Which biaxial strain in the (001) plane gives CdHg2Te3 (Imm2) a strain normal to the plane of −3.54 %, within 0.30 %? We address this with PBEsol calculations in VASP 6.6.1. Calculations are available only at -2.4, -1.2, +1.2 and +2.4 %.

The first run, at +1.2 %, gives −1.70 %. The current result is too high. It is known that a crystal that is stretched in a plane usually gets thinner across it. This points to +2.4 %, which yields −3.38 %. At +2.4 %, we obtain −3.38 %. This satisfies the target of −3.54 %.